Searching crystals of space group Pm-3 for a target density of states near the Fermi level

This search asks which of 8 crystals of space group Pm-3 has a density of states near the Fermi level of 0.45 states/eV per atom to within 0.03 states/eV per atom. Candidates are calculated one by one with SCAN, using VASP. Structure relaxation had been done separately, with PBE. The known mean atomic mass of each candidate is given in the following table.

| candidate | mean atomic mass (u) |
|---|---|
| Mo6SnPb | 112.70 |
| AlMo6Si | 78.85 |
| Ta6SnPb | 176.45 |
| Nb6SnPb | 110.42 |
| AlGaMo6 | 84.05 |
| Nb6AlSb | 88.27 |
| AlMo6Sn | 90.17 |
| AlMo6Ge | 84.41 |

For crystals of space group Pm-3, earlier results suggest that the mean atomic mass and the density of states near the Fermi level tend to rise together. That helps in choosing which candidate to try.

First we calculate Nb6AlSb and obtain 1.32 states/eV per atom. The result is above the target. Next is AlGaMo6, with a lower mean atomic mass of 84.05 u, which gives 0.46 states/eV per atom. This crystal meets the target of 0.45 states/eV per atom, so the search stops after two runs.